Using PBE in the unnamed plane-wave code, runs at several settings of isotropic strain are made until the minimum direct gap of Li2Se (antifluorite) lies within 0.02 eV of 3.43 eV. The setting must be one of -3, -2.5, -2, -1.5, -1, -0.5, 0, +0.5, +1.5 and +2 %, as no other runs are possible.

Run one is made at -2.5 % and gives 3.71 eV. The result lies above the target. To find the direction, a second run is made at -1 %: 3.51 eV. By a linear estimate from the last two runs, the target lies near -0.40 %. The closest setting available, -0.5 %, gives 3.44 eV. Here the result meets the target of 3.43 eV within the tolerance, and the search is finished.